**Adjustment of the biaxial strain in the (0001) plane for a chosen band gap of Cu3TeS3Cl (R3m)**

Calculations with PySCF 2.15.1 at the B3PW91 level were used to find the biaxial strain in the (0001) plane for which the band gap of Cu3TeS3Cl (R3m) lies within 0.05 eV of 1.48 eV. I took the structures from an earlier relaxation with PBEsol. I could run the calculations only at the following settings: 0, +1, +2 and +3 %.

The first run, at +2 %, gave 1.63 eV.

Too high a value and no indication of direction led to a second run, at +1 %, which yielded 1.82 eV.

According to a linear estimate, the target lies at about +2.8 %. The run at +3 %, as close to this as the settings allow, gave 1.38 eV.

This search found no suitable setting. For the neighbouring settings +2 % and +3 %, the results lie on either side of 1.48 eV, each outside the tolerance. I take +3 %, at 1.38 eV, as the closest, and linear interpolation suggests about +2.6 %.